We look for the thickness of a film with (11-20) faces that brings the density of states near the Fermi level of NbN (WC type) to 0.939 states/eV per atom within 0.020 states/eV per atom, calculating with rev-vdW-DF2 in VASP. The geometries come from a prior relaxation with PBEsol, a method other than the one used for the properties. Within this protocol, a run can be made at each of 4.4, 5.9, 7.3 and 8.8 Å, and at no setting outside this list.

Run 1 is made at 7.3 Å. It gives 0.551 states/eV per atom. The value is too low so far. To learn how it responds, the next run is at 8.8 Å, giving 0.549 states/eV per atom.

The value moved away from the target. We therefore go to the other side, to 4.4 Å, and obtain 0.935 states/eV per atom. At 4.4 Å, with 0.935 states/eV per atom, the target is met, after three runs in total.

Each run mentioned above appears once in the table below, in the order of execution.

```
thickness (Å),DOS within 0.2 eV of the Fermi level (states/eV per atom)
7.3,0.551
8.8,0.549
4.4,0.935
```